At what share of Si replaced by Ge does the band gap of SiO2 (Fd-3m) reach 7.191 eV, to within 0.100 eV? We answer this with calculations using HSE06@PBE in GPAW 26.7.0. The crystal structures had been relaxed with PBEsol before these calculations were carried out. Calculations can only be run at the following settings: 0, 25, 50, 75 and 100 %.

A first run at 25 % yields 6.694 eV.

This lies below the target, and one point alone does not tell us which way to move. At 0 % we obtain 7.170 eV.

That is within the tolerance, so the search finishes after two runs.